We have 10 crystals that contain sulfur. We want one whose minimum direct gap is 1.638 eV, give or take 0.070 eV. The minimum direct gap comes from HSEsol calculations in VASP, one crystal after another. Geometry: relaxed with PBEsol before the calculations shown here.

Each candidate has a known mean atomic mass, as follows:

```
candidate          mean atomic mass (u)
K2HfSb2S6 (P-3)                    63.0
MgZn2S3 (R3m)                      41.9
ZnS (P6_3mc)                       48.7
BaCu2S2 (I4/mmm)                   65.7
CdS (NiAs type)                    72.2
YInSeS (R3m)                       78.7
RuS2 (Pa-3)                        55.1
ZnCu2GeS4 (I-42m)                  49.2
NaInS2 (R-3m)                      50.5
Zn5TeS4 (I-4m2)                    58.3
```

Earlier results for crystals that contain sulfur show that a higher mean atomic mass mostly goes with a smaller minimum direct gap. This guides the choice. First candidate: NaInS2. Result: 2.979 eV. Since the result is too high, we choose a crystal with a higher mean atomic mass. This is CdS, at 72.2 u. Its result is 1.662 eV. The result is within the tolerance of the target. We have found the crystal.